**The maximum zone-centre phonon frequency without LO shift of crystals with the wurtzite structure: a targeted screening**

This search looks among 9 crystals with the wurtzite structure for one whose maximum zone-centre phonon frequency without LO shift is 344 cm⁻¹ within 10 cm⁻¹, calculating candidates one by one with Stillinger-Weber in LAMMPS.

Earlier calculations provide the bulk modulus for every candidate, as summarised below.

```
candidate  bulk modulus (GPa)
ZnTe                    51.26
CdSe                    53.54
HgTe                    42.31
ZnSe                    62.69
CdS                     61.06
GaN                    205.81
HgS                     68.59
ZnS                     79.53
HgSe                    51.61
```

Among crystals with the wurtzite structure, a higher bulk modulus has mostly gone with a higher maximum zone-centre phonon frequency without LO shift in earlier results, which helped direct the search.

1. We begin with HgSe, which gives 216 cm⁻¹.
2. The value falls short of the target, so the next candidate has a higher bulk modulus. This is ZnS, with 79.53 GPa, and it gives 474 cm⁻¹.
3. Following a linear estimate of about 65.46 GPa for the bulk modulus, we choose ZnSe, the closest remaining candidate at 62.69 GPa, and obtain 338 cm⁻¹.

This crystal therefore meets the target of 344 cm⁻¹, which completes the search after three runs.